The aim is a density of 4.469 g/cm³ for BaS (rock salt), within 0.007 g/cm³, by changing the biaxial strain in the (001) plane. Each setting was calculated with PBEsol, using Quantum ESPRESSO 7.5. Since the calculations can only be done at -1, -0.5, 0, +0.5 and +1 %, the question really comes down to which of these settings gets closest.

A first run at 0 % gives 4.410 g/cm³.

The current result is too low, and stretching a crystal usually lowers its density. Putting those two together, the next setting to try was -1 %. It gave 4.484 g/cm³.

Between -1 % and 0 % lies the target, and -0.5 % lies between them as well. At -0.5 % the value is 4.447 g/cm³.

Between -1 % and -0.5 % there is no setting left to try, and neither result is within the tolerance of the target. The target, 4.469 g/cm³, lies between them. The nearest result is that of -1 %, 4.484 g/cm³, and a linear interpolation puts the crossing at about -0.80 %.